Among 13 crystals that contain cadmium I want to find one with a band gap of 3.120 eV, within 0.080 eV. The band gap is computed with mBJ in VASP for one candidate after another. These values rest on structures that had already been relaxed, using PBEsol rather than the present method. The following table gives the mean atomic mass of the candidates, which is known beforehand.

\begin{tabular}{lr}
\hline
candidate & mean atomic mass (u) \\
\hline
Sc4ZnCdO8 (R3m) & 34.69 \\
Mg2CdSnO4 (Imm2) & 42.97 \\
ZnCdGeO4 (Imma) & 44.92 \\
KCdAs (P4/nmm) & 75.48 \\
Zn2CdP2 (P-42m) & 61.02 \\
ZnCd2Te3 (Cc) & 112.17 \\
Cd4Te2SeS (Pmm2) & 101.98 \\
HfCd2SnO6 (P4/m) & 61.80 \\
CdTiO3 (R-3c) & 41.65 \\
SrCd2As2 (P-3m1) & 92.46 \\
Zn5CdSe3S3 (Cm) & 64.37 \\
Zn3CdSe8 (R-3) & 78.36 \\
CdHg2S3 (Imm2) & 101.63 \\
\hline
\end{tabular}

Earlier results for crystals that contain cadmium show that those with a higher mean atomic mass mostly have a smaller band gap. I use this to guide my choice. I start with Zn3CdSe8, whose band gap comes out at 1.510 eV. The value falls short, so I look for a lower mean atomic mass and pick ZnCdGeO4, at 44.92 u. Its result is 2.595 eV. The result is too low. The next candidate should have a lower mean atomic mass, so I take Sc4ZnCdO8, with 34.69 u, and obtain 5.091 eV. A linear estimate from the last two runs gives a mean atomic mass of about 42.77 u. The closest candidate still available is Mg2CdSnO4, at 42.97 u, and it comes out at 1.982 eV. From a linear estimate based on the last two results, the target should lie near a mean atomic mass of 39.94 u. The closest remaining candidate is CdTiO3 (41.65 u). It gives 3.154 eV. This is close enough to the target of 3.120 eV, so I stop here with this crystal after five runs.